A crystal among crystals that contain scandium with the target effective hole mass

Here is how I searched 13 crystals that contain scandium for an effective hole mass of 1.5 mₑ, to within 0.1 mₑ. Each candidate was calculated separately with PBE in CP2K 2026.2. Before these calculations I had relaxed the crystal structures with PBEsol. Here is the band gap for each candidate, taken from earlier calculations:

```
candidate            band gap (eV)
LuScInN3 (Imm2)              1.119
YSc2Ga4InN8 (I-4m2)          1.516
Sc4Al3N7 (Immm)              0.481
ScTaO4 (I4_1md)              3.245
Sc2SnO5 (Pnma)               3.148
MgSc2Se4 (spinel)            0.975
Sc3AlInN5 (I4mm)             0.354
YScTa2O8 (P2)                4.203
BaSc2TiO6 (Imm2)             2.792
YSc3O6 (R3)                  4.296
Sc2Al3InN6 (P31m)            2.689
Sc2Al5InO12 (R3)             4.259
YScAlN3 (P3m1)               0.315
```

I chose with one rule in mind: for crystals that contain scandium, earlier results show the band gap and the effective hole mass mostly rise together, so a larger band gap points to a larger effective hole mass.

For LuScInN3, my first calculation, I got 0.6 mₑ.

That was too low. I tried Sc2Al3InN6 next, with a band gap of 2.689 eV, which is larger, and found 3.5 mₑ.

The last two points, on a straight line, suggest a band gap of about 1.606 eV. Among those left, YSc2Ga4InN8 is nearest with 1.516 eV. It came out at 1.4 mₑ.

So this one fits, and I did not need to look further.